Selecting among crystals of space group C2/m by their volume per atom

The aim is to find, among 10 crystals of space group C2/m, a crystal whose volume per atom is 10.85 Å³ to within 0.20 Å³. Candidates were calculated one after another using PET-OMAD-S in UPET 0.3.1. The following table gives the previously known mean atomic mass for every candidate.

```
candidate,mean atomic mass (u)
HfMoN2,75.61
Al3Cu2AgO6,34.33
Cu6Ag,69.88
Ti2W3,129.45
MgHgTe10,125.07
HfTi3O8,37.51
W6Mo,171.28
Hf2Nb4C3,84.96
WMo2,125.25
Ta3NbC2,109.96
```

Earlier results for crystals of space group C2/m show that those with a higher mean atomic mass mostly have a larger volume per atom. This tendency guides the choice of the next candidate.

1. A first calculation on Ta3NbC2 yields 13.65 Å³.
2. To lower the result, a candidate with a lower mean atomic mass is needed. Hf2Nb4C3, at 84.96 u, gives 14.52 Å³.
3. Contrary to the rule of thumb, the result for Hf2Nb4C3 moved away from the target, so the mean atomic mass is evidently not the only factor. The search continues. As the result exceeds the target, the search moves to a lower mean atomic mass. The next candidate, Cu6Ag (69.88 u), yields 12.12 Å³.
4. The next candidate is HfTi3O8, selected for its lower mean atomic mass of 37.51 u, since the previous value was too high. Its result is 10.81 Å³.

This is the crystal that was looked for, and the search concludes after four runs.